Among 8 crystals with the Heusler structure, one with a net spin moment per atom of 1.01 μB is sought, within 0.01 μB. The net spin moment per atom comes from WC runs in SIESTA, one candidate after the other. All geometries come from an earlier relaxation with PBEsol.

Each candidate's density of states near the Fermi level is already known from earlier calculations, as listed below.

| candidate | DOS within 0.2 eV of the Fermi level (states/eV per atom) |
|---|---|
| MnAg2Sn | 0.31 |
| MnNi2Sb | 0.55 |
| MnNi2Sn | 0.63 |
| FeRu2Sn | 0.61 |
| MnPt2Sb | 0.55 |
| MnRh2Ge | 0.50 |
| MnRh2Sn | 0.48 |
| MnPd2Sb | 0.39 |

Earlier results for crystals with the Heusler structure show that those with a higher density of states near the Fermi level mostly have a smaller net spin moment per atom. This guides the choice of candidate.

1. The first candidate is MnRh2Ge, with a net spin moment per atom of 1.17 μB.
2. The result exceeds the target, so a crystal with a higher density of states near the Fermi level follows. MnNi2Sn, with 0.63 states/eV per atom, gives 1.01 μB.

This crystal meets the target of 1.01 μB, and the search ends after two runs.